Calculations with HSEsol+SOC, done in the unnamed code, are used to find the biaxial strain in the (100) plane at which the mean nearest-neighbour distance of WP2 (Cmc2_1) comes to 2.2706 Å, within a tolerance of 0.0030 Å. For reference, the available settings are -2, -1, 0, +1 and +2 %, and no others.

The search starts at 0 %, with a result of 2.2492 Å.

A value that is too low calls for a change of setting, and stretching a crystal usually moves its atoms apart. The next choice is +2 %, with a result of 2.2725 Å.

That is close enough to the target of 2.2706 Å, and the search stops here.

An interpolation between the runs places an exact value of 2.2706 Å at roughly +1.84 %.